**Target band gap for NaAs3H2O9 (P-1): search over biaxial strain in the (001) plane**

For NaAs3H2O9 (P-1), the biaxial strain in the (001) plane giving a band gap of 2.823 eV within 0.006 eV is located by calculations with PBEsol in VASP. Runs can be performed at -1, -0.5, 0, +0.5 and +1 %, and at no other setting.

At 0 %, the first run yields 2.797 eV. The result falls short of the target. To establish the direction, a second run is made at +1 %. It gives 2.733 eV. A linear estimate based on the last two runs points to about -0.41 %, and the nearest available setting, -0.5 %, yields 2.823 eV. This lies within the tolerance of the target value, and the search ends here.